At which biaxial strain in the (110) plane does the density of LaRhGe3 (I4mm) reach 7.633 g/cm³, within 0.020 g/cm³? We answer this with calculations using MACE-MPA-0 in MACE 0.3.16. Runs are available at -2.4, -1.2, 0, +1.2 and +2.4 % and at no other settings.

Our starting point is 0 %, which gives 7.535 g/cm³. Our current value is too low. Because stretching a crystal usually lowers its density, the next run uses −2.4 %, and the result is 7.710 g/cm³. A linear estimate from the last two runs points to about −1.3 %. The nearest setting available is −1.2 %, and there the result is 7.624 g/cm³. This result is close enough to the target, so the search stops after three runs.